## Finding the share of Nb replaced by Hf that gives TaNbC (P3m1) a target lattice parameter a

Goal of this workflow: a lattice parameter a of 3.1345 Å (within 0.0007 Å) for TaNbC (P3m1), reached by adjusting the share of Nb replaced by Hf. Each run is a PBE calculation in VASP. The settings available for a run are 0, 11.11, 16.67 and 25 %, and nothing in between.

To begin, we calculate at 16.67 %. The result is 3.1384 Å.

Too high so far. A second run at 11.11 % will show which direction to take, and it gives 3.1341 Å. This is within the tolerance of the target, so the search stops here.